The share of Na replaced by Li at which NaH (rock salt) reaches a given effective hole mass

For NaH (rock salt), the question is which share of Na replaced by Li brings the effective hole mass to 1.43 mₑ, within 0.05 mₑ. Runs with PBEsol in GPAW settle it. For this question the available settings are 0, 25, 50 and 100 %, and the answer must be drawn from among them.

A first calculation at 50 % yields 0.67 mₑ. Since the value is too low and a single run gives no direction, a further run follows at 25 %. It gives 0.96 mₑ. Continuing in the same direction to 0 %, since the last step fell short, we find 1.40 mₑ. The target of 1.43 mₑ is thus met within the tolerance, and the search ends.